For GeSnO4 (I-4m2), the question was at which biaxial strain in the (100) plane its mean nearest-neighbour distance would equal 1.8887 Å, to within 0.0030 Å. Runs with rigid-ion Morse in LAMMPS were made to answer it. The calculations were restricted to the settings -4.5, -3, -1.5 and 0 %, and no other values were accessible.

A first run was made at 0 % and gave 1.9098 Å.

The value so far was too high. Since stretching a crystal usually moves its atoms apart, the next run used −1.5 %, which gave 1.8950 Å.

The last step had gone the right way but not far enough, so the next run was made further on, at −4.5 %. It gave 1.8658 Å.

Since the target fell between the values at −4.5 % and −1.5 %, −3 % was chosen next. It gave 1.8803 Å.

The target of 1.8887 Å lay between the results for −3 % and −1.5 %, which were neighbouring settings, but neither result was within the tolerance. The closer of the two was −1.5 %, with 1.8950 Å. A straight line between the two results reached the target at about −2.1 %.